### Searching elemental crystals for a wanted transverse speed of sound

Our question: which of 9 elemental crystals has a transverse speed of sound of 1.740 km/s, within 0.400 km/s? We calculate the transverse speed of sound for one candidate at a time, with WC in Quantum ESPRESSO. We already know the volume per atom of every candidate from earlier calculations. Here they are.

```
candidate	structure	volume per atom (Å³)
Ni	fcc	10.44
Y	fcc	30.82
C	P6_3/mmc	5.66
La	fcc	34.28
Pd	fcc	14.70
V	bcc	12.98
Au	fcc	17.12
C	Ia-3	5.55
W	bcc	15.82
```

Here a rule from elemental crystals helps. As the volume per atom goes up, the transverse speed of sound mostly goes down in these crystals. We choose accordingly.

1. We begin with C (Ia-3). Its calculated transverse speed of sound is 12.090 km/s.
2. Above the target, so the next candidate should have a larger volume per atom. Y, at 30.82 Å³, gives 2.267 km/s.
3. From a straight line through the last two results, we expect the target near a volume per atom of 32.18 Å³. Among those left, La is nearest, with 34.28 Å³. There we get 1.622 km/s.

That is our crystal. In total we made three runs.